The goal is a minimum direct gap of 1.809 eV, within 0.060 eV, among 12 crystals that contain antimony. We calculate candidates one by one with r2SCAN in GPAW 26.7.0.

The following table gives the formation energy of the candidates, taken from earlier calculations.

```
candidate   structure  formation energy (eV/atom)
Al2B3Sb5         Imm2                        0.20
Al3Sb2As        I-4m2                       −0.37
AlIn2SbP2        Imm2                       −0.35
NaSbO2           C2/c                       −1.63
NaSbS2           C2/m                       −0.80
Ga4InSb5          I-4                       −0.24
AlIn3Sb4           Cm                       −0.25
Cs2AuSbCl6      Fm-3m                       −1.39
Ga6SbAs5         P31m                       −0.40
Nb2VSbO10          Pm                       −2.36
AlGa4InSb6       P3m1                       −0.22
AlGaIn4Sb6         Cm                       −0.24
```

We choose candidates using a trend from earlier results for crystals that contain antimony: where the formation energy is higher, the minimum direct gap is mostly smaller. Our first calculation, for Cs2AuSbCl6, yields 1.673 eV. The value falls short, and NaSbO2 (formation energy −1.63 eV/atom, which is lower) comes next, giving 1.778 eV. So this crystal is the one we look for, found after two runs.